The question is: what pressure brings the lattice parameter b of In2Ge2O7 (C2/m) to 8.789 Å, to within 0.020 Å? The calculations use PBE in GPAW. The available settings are 0, 3, 6 and 12 GPa. Values between them cannot be run.

Run 1 is at 0 GPa and gives 8.987 Å.

At this point the result is too high. It is known that pressure usually shortens the lattice parameters. Applying this, the next setting is 6 GPa, and the run gives 8.788 Å. The result meets the target of 8.789 Å within the tolerance. The search stops here.